Finding the pressure at which K2S (antifluorite) reaches a target band gap

For K2S (antifluorite), the pressure giving a band gap of 2.97 eV within 0.04 eV is located with r2SCAN+D3(BJ) calculations in GPAW. Runs exist for 0, 2, 4, 6 and 8 GPa and for no other setting.

A first run at 0 GPa gives 2.85 eV.

The value from the first run, made at an extreme setting, is below the target. The search therefore moves to the settings on one side, starting with 2 GPa, which gives 3.04 eV. The target of 2.97 eV falls between the results for 0 GPa and 2 GPa, two adjacent settings, and no available setting reaches it within tolerance. The closest run is 2 GPa, giving 3.04 eV. Straight-line interpolation puts the target at roughly 1.3 GPa.